The biaxial strain in the (001) plane that gives Cs2BrCl (P4/mmm) a chosen band gap

For Cs2BrCl (P4/mmm), the band gap depends on biaxial strain in the (001) plane. The aim is a value of 4.596 eV, within 0.009 eV. The calculations are done with PBE+D3(BJ) in VASP. The settings at which a calculation may be performed are restricted to 0, +1.2, +2.4 and +3.6 %.

At 0 %, the first run yields 4.644 eV. The first run used a setting at one end of the range. Its result was too high. Only settings on one side remain. The next run uses +2.4 %. It gives 4.545 eV. A linear estimate from the last two runs points to about +1.2 %. The run at +1.2 % is the nearest possible. Its value is 4.600 eV. This result is within the tolerance. In total the search used three runs.